Which of 12 crystals that contain arsenic has a mean nearest-neighbour distance of 2.4488 Å, within 0.0200 Å? The mean nearest-neighbour distance is calculated with r2SCAN in the unnamed code, one candidate at a time. The candidates and their known mean atomic mass are as follows.

```
candidate           mean atomic mass (u)
AlInAs2 (I-42d)                     72.9
In2SbAs (Pmm2)                     106.6
Ga7As6P (R3)                        69.2
Al3BAs2P2 (Fmm2)                    37.9
Al2B4AsP5 (Pmm2)                    27.2
Mg2Ge2As3P (C2)                     56.2
Hg3As2 (Pn-3m)                     150.3
Cu3AsSe4 (P-43m)                    72.7
FeAs (zinc blende)                  65.4
Al2GaBSb2As2 (Cm)                   66.0
Zn2Si2AsP3 (C2)                     44.3
GaSb4As5 (Cm)                       93.1
```

As a guide, earlier data on crystals that contain arsenic show that the mean nearest-neighbour distance is mostly larger for those whose mean atomic mass is higher. The first candidate is FeAs, with a calculated mean nearest-neighbour distance of 2.2529 Å. Since the value falls short of the target, a crystal with a higher mean atomic mass is chosen next. This is GaSb4As5, at 93.1 u, which gives 2.5259 Å. A straight line through the last two results puts the target at a mean atomic mass of about 85.3 u. Of the remaining candidates, AlInAs2 comes nearest (72.9 u) and gives 2.5056 Å. This is above the target, so the next candidate has a lower mean atomic mass: Al2GaBSb2As2, with a mean atomic mass of 66.0 u. It gives 2.3398 Å. The result is too low. The next candidate, Cu3AsSe4, has a higher mean atomic mass (72.7 u) and gives 2.3941 Å. Outcome of the screening: no match. Expected range of mean atomic mass, from the results and the search rule: 72.7 u to 72.9 u. Untried candidates in that range: none. Closest computed value: 2.3941 Å, for Cu3AsSe4.